Find the biaxial strain in the (0001) plane for which the density of Na6S5O (P31m) equals 1.939 g/cm³, within 0.008 g/cm³. The calculations use PBEsol and run in the unnamed plane-wave code. The runs can be done at 0, +1.2, +2.4 and +3.6 %. No other settings are possible.

We start at 0 %. The result is 2.095 g/cm³. The value so far is too high. We know that stretching a crystal usually lowers its density. So the next setting is +1.2 %, on the side this points to. It gives 2.052 g/cm³. A straight line through the last two runs reaches the target at about +4.4 %. The nearest setting available is +3.6 %. It gives 1.944 g/cm³. That is within the tolerance, and no further run is needed.

All runs so far are collected in the following table, in order.

| strain (%) | density (g/cm³) |
|---|---|
| 0 | 2.095 |
| 1.2 | 2.052 |
| 3.6 | 1.944 |